Sought here is the biaxial strain in the (0001) plane that gives Sc2Zn2P2C (P-6m2) a mean nearest-neighbour distance of 2.244 Å within 0.001 Å. The values come from PBE in SIESTA 5.4.2. At settings other than -3.6, -2.4, -1.2 and 0 %, no runs can be done.

At 0 %, the first run gives 2.270 Å. The value so far is too high. Since stretching a crystal usually moves its atoms apart, the next run moves to −1.2 %, which gives 2.260 Å.

By a linear estimate, the target lies at about −3.1 %. Running at the nearest setting, −3.6 %, yields 2.243 Å. The target of 2.244 Å is met within the tolerance, and the search is complete after three runs.